We ask at which strain along [1-100] under uniaxial stress the band gap of SnS2 (CdI2 type) reaches 1.137 eV, within 0.008 eV, and answer this with PBE+D3(BJ) calculations in the unnamed plane-wave code. Runs are available at -3.6, -2.4, -1.2 and 0 % and at no other settings.

The first run, at 0 %, gives 1.221 eV. Because the first run was already at a limit of the range and came out too high, the remaining choices all fall on one side. -1.2 % was next in line and produced 1.191 eV. The linear estimate based on the last two runs is about -3.4 %. Running at -3.6 %, the nearest setting on offer, gives 1.071 eV. A straight line through the last two runs reaches the target at about -2.3 %. The nearest available setting is -2.4 %, which gives 1.140 eV. The result falls within the tolerance, so this setting is the one we keep.